### Finding a match for a specified ionisation energy among films with (11-20) faces

To find a crystal among 15 films with (11-20) faces whose ionisation energy equals 5.513 eV within 0.100 eV, we calculated the ionisation energy candidate by candidate using r2SCAN in VASP 6.6.1. Structural relaxation had been carried out separately with PBE before the properties were computed. Earlier calculations provide the band gap for each candidate, and these values are collected in the following table.

| candidate | crystal structure | film | band gap (eV) |
|---|---|---|---|
| AlAs(11-20) | wurtzite | 6.1 Å | 1.3 |
| Al2PN(11-20) | P3m1 | 7.0 Å | 2.0 |
| SrCuP(11-20) | P6_3/mmc | 4.1 Å | 1.1 |
| Si2Ge3Sn(11-20) | P3m1 | 8.2 Å, H-capped | 1.4 |
| La2Se2S(11-20) | P-6m2 | 7.0 Å | 1.1 |
| ScTlS2(11-20) | P6_3/mmc | 5.7 Å | 1.7 |
| LiAlO2(11-20) | R-3m | 8.5 Å | 4.2 |
| Si2GeSn(11-20) | P3m1 | 8.2 Å, H-capped | 1.6 |
| AlBN2(11-20) | P3m1 | 8.6 Å | 3.1 |
| LiCrSeS(11-20) | R3m | 7.2 Å | 0.4 |
| PbSb2O6(11-20) | P-31m | 5.4 Å | 3.0 |
| PbSbAsO6(11-20) | P312 | 7.8 Å | 2.9 |
| Al2Ga2InAs5(11-20) | R3m | 8.2 Å | 1.4 |
| Al2AsP(11-20) | P3m1 | 11.9 Å | 2.0 |
| CaGa2As2(11-20) | R-3m | 8.1 Å | 0.5 |

The choice of candidates was guided by earlier results for films with (11-20) faces, in which a larger band gap mostly goes together with a higher ionisation energy. We began with PbSbAsO6(11-20), for which the calculation yields 7.565 eV. The value exceeds the target, and we therefore selected SrCuP(11-20), whose band gap of 1.1 eV is smaller. Its calculation gives 3.399 eV. As the value lies below the target, the search continued with Al2PN(11-20), which has a larger band gap of 2.0 eV and gives 5.537 eV. This crystal is therefore the one sought, and the search ended after three runs.